The effective hole mass across crystals of space group P3m1: a search for a set value

The aim is to identify, among 12 crystals of space group P3m1, a crystal whose effective hole mass is 0.973 mₑ within 0.030 mₑ. Candidates are calculated sequentially with WC, using SIESTA.

The candidates and their band gap, known from earlier calculations, are as follows.

```json
[
  {"candidate": "NaLiS2", "band gap (eV)": 1.0},
  {"candidate": "LaLuO3", "band gap (eV)": 4.0},
  {"candidate": "Mg3HgTe2S2", "band gap (eV)": 0.7},
  {"candidate": "Mg3ZnSe4", "band gap (eV)": 2.0},
  {"candidate": "MgZnCdS3", "band gap (eV)": 1.8},
  {"candidate": "TiSiC2", "band gap (eV)": 1.1},
  {"candidate": "CuAsS2", "band gap (eV)": 0.5},
  {"candidate": "MgZnS2", "band gap (eV)": 2.5},
  {"candidate": "MgPb2Se2S", "band gap (eV)": 0.4},
  {"candidate": "Cd3HgSeS3", "band gap (eV)": 0.5},
  {"candidate": "Zn8Se3S5", "band gap (eV)": 1.6},
  {"candidate": "Mg2HgTe2Se", "band gap (eV)": 0.8}
]
```

Among crystals of space group P3m1, a larger band gap has in earlier results mostly gone with a larger effective hole mass, and the choice is made accordingly.

Starting with MgZnCdS3, the calculated effective hole mass is 0.446 mₑ.

This is below the target, so a crystal with a larger band gap is taken next: LaLuO3, with a band gap of 4.0 eV. It gives 0.987 mₑ.

This meets the target within the tolerance, and the crystal sought is thus identified.